### Steering the density of Zn2SeS (P3m1) with the biaxial strain in the (0001) plane

The goal is to find the biaxial strain in the (0001) plane at which the density of Zn2SeS (P3m1) comes to 4.711 g/cm³, give or take 0.010 g/cm³. The tool for this is PBEsol, run in Quantum ESPRESSO. The calculations could be run only at -1, 0, +1 and +2 %.

We start at 0 %. The result is 4.853 g/cm³.
So far the value is too high. Physics tells us that stretching a crystal usually lowers its density. That points the search toward +1 %. The run there gives 4.783 g/cm³.
Following a straight line through the last two points leads to about +2.0 %. The nearest setting on offer is +2 %, and it yields 4.716 g/cm³.
That counts as a match for 4.711 g/cm³. The search stops after three runs.